**A target electronic permittivity among crystals of space group I-4 that contain nitrogen**

There are 8 crystals of space group I-4 that contain nitrogen to choose from. We want one whose electronic permittivity is 6.056, within 0.050, and we calculate one candidate at a time with PBEsol in the unnamed code.

Earlier calculations provide a useful starting point. The table lists the minimum direct gap of every candidate.

| candidate | minimum direct gap (eV) |
|---|---|
| Sr2SiGeN4 | 3.50 |
| ScAl2InN4 | 2.78 |
| LiH2N | 3.46 |
| Ba2SiGeN4 | 2.57 |
| Ca2SiGeN4 | 3.66 |
| Mg2SiGeN4 | 3.48 |
| Al2GaInN4 | 2.04 |
| Al4GaN5 | 3.54 |

Among crystals of space group I-4 that contain nitrogen, a larger minimum direct gap has mostly gone with a lower electronic permittivity in earlier results. This helps us decide which candidate to try.

Our first calculation is for Ba2SiGeN4. The electronic permittivity is 6.282. The value is above the target. We therefore choose ScAl2InN4, which has a larger minimum direct gap of 2.78 eV, and obtain 6.023. This is within the tolerance of the target, so this crystal is the one we were looking for.